Search among crystals of space group P4/mmm that contain tungsten for a target Fermi velocity

We require a crystal, from 9 crystals of space group P4/mmm that contain tungsten, whose Fermi velocity is 4.771 ×10⁵ m/s (tolerance 0.090 ×10⁵ m/s). Each candidate is calculated in turn with SIESTA 5.4.2 at the PBE level.

Earlier calculations give the following values of volume per atom for the candidates.

```
candidate,volume per atom (Å³)
CoNiW2,13.44
CuW,14.08
PtW,15.60
RuW,15.03
WMo3,15.95
CoRu2W,13.54
TiRu2W,14.85
NiW,13.47
IrW,15.16
```

For crystals of space group P4/mmm that contain tungsten, previous results indicate that the Fermi velocity is mostly higher where the volume per atom is larger. The choice of the next candidate follows this trend.

We began with RuW, which gives 5.963 ×10⁵ m/s. The value exceeds the target. We therefore moved to CuW, whose volume per atom is smaller at 14.08 Å³, and obtained 4.815 ×10⁵ m/s. The result lies within tolerance of the target of 4.771 ×10⁵ m/s, so the search closes with this crystal.